Among 12 crystals that contain cadmium, we look for one with a mean nearest-neighbour distance of 2.560 Å ± 0.020 Å. Candidates are calculated one by one with PW91 in SIESTA 5.4.2.

The table lists the known mean atomic mass of each candidate.

```
candidate	structure	mean atomic mass (u)
Cd2Au3	C2/m	163.1
CdZnS2	R3m	60.5
Zn4CdS5	R3m	53.4
CdSn3O4	Cm	66.6
CdPdP4	Pc	57.1
Cd4HgTe5	R3m	128.8
Cd4HgS5	R3m	81.1
Cd7SeS6	R3m	75.6
Cd2SeS	C2/m	84.0
Cd4HgSe5	R3m	104.5
CsKY2Cd2N4	I-42m	63.1
HgCdTe2	P4/mmm	142.1
```

Since earlier results for crystals that contain cadmium mostly pair a higher mean atomic mass with a larger mean nearest-neighbour distance, the search is guided by the mean atomic mass.

1. Starting with Cd4HgTe5, the calculation gives 2.868 Å.
2. The result is above the target. A lower mean atomic mass is needed, so Cd4HgS5 (81.1 u) comes next and gives 2.573 Å.

This is the crystal sought, and the search stops here after two runs.